### Lattice parameter a of Al10WMo (P312) as a function of pressure

At what pressure is the lattice parameter a of Al10WMo (P312) equal to 4.724 Å, within 0.008 Å? PET-OMat-S calculations in UPET give the answer. Calculations can be done at 0, 4, 8 and 16 GPa and at no other setting.

Starting at 0 GPa gives 4.891 Å. 8 GPa comes next, because pressure usually shortens the lattice parameters and the value so far is too high. It gives 4.808 Å. A straight line through the last two runs reaches the target at about 16.1 GPa. The nearest available setting is 16 GPa, which gives 4.721 Å. At 16 GPa the result is 4.721 Å, which meets the target of 4.724 Å after three runs.